Here we ask which of 14 indium-doped crystals comes within 0.100 % of a change in volume per atom of 5.328 %. Calculations with PBE in CP2K 2026.2 are run for one candidate after another. Earlier calculations give us a starting point: the distance to the site's neighbours of each candidate, shown in the table below.

\begin{tabular}{lrrr}
\hline
candidate & crystal structure & defect & mean distance to neighbours (Å) \\
\hline
KHgSb & P-6m2 & In-doped, cell of 24 atoms & 2.854 \\
AlAs & zinc blende & In-doped, cell of 54 atoms & 2.629 \\
CdF2 & fluorite & In-doped, cell of 24 atoms & 2.290 \\
Al4CuPt & Cmme & In-doped, cell of 36 atoms & 3.115 \\
SnTe & I4/mmm & In-doped, +1\% biaxial strain in the (001) plane, cell of 32 atoms & 3.205 \\
GeSn7 & P-43m & In-doped, cell of 32 atoms & 2.869 \\
SiGe2C & P-4m2 & In-doped, cell of 32 atoms & 2.517 \\
PtTeSe & P3m1 & In-doped, cell of 27 atoms & 2.865 \\
SiGe3 & P-4m2 & In-doped, cell of 32 atoms & 2.607 \\
GeO2 & P4\_2/mnm & In-doped, cell of 24 atoms & 2.112 \\
KLaTi2O6 & Amm2 & In-doped, cell of 30 atoms & 2.165 \\
YGa3N4 & P3m1 & In-doped, cell of 32 atoms & 2.181 \\
W3Si5Ge & Cm & In-doped, cell of 27 atoms & 2.743 \\
Si2Ge & P3m1 & In-doped, cell of 24 atoms & 2.556 \\
\hline
\end{tabular}

When choosing among indium-doped crystals, it helps that a larger distance to the site's neighbours has mostly gone with a smaller change in volume per atom in earlier results for such crystals. We let this guide the search.

Our first calculation is for In-doped Si2Ge, with a result of 2.071 %.

Too low. The next candidate should have a smaller distance to the site's neighbours, so we pick In-doped GeO2, with 2.112 Å, and get 5.357 %.

That makes this crystal the one we wanted, and the search is done.